Calculations with optB88-vdW in SIESTA 5.4.2 are carried out at several values of the pressure until the density of GaInN2 (R-3m) lies within 0.030 g/cm³ of 8.193 g/cm³. The settings open to calculation are restricted to 0, 4, 8 and 16 GPa.

The search begins at 0 GPa, which gives 7.571 g/cm³. The value so far is too low. Since pressure raises the density, the next setting is 8 GPa, which gives 7.909 g/cm³. Drawing a straight line through the two latest results gives roughly 14.7 GPa. The run is made at 16 GPa, the nearest available, and returns 8.194 g/cm³. This falls within the tolerance of the target, so the search ends.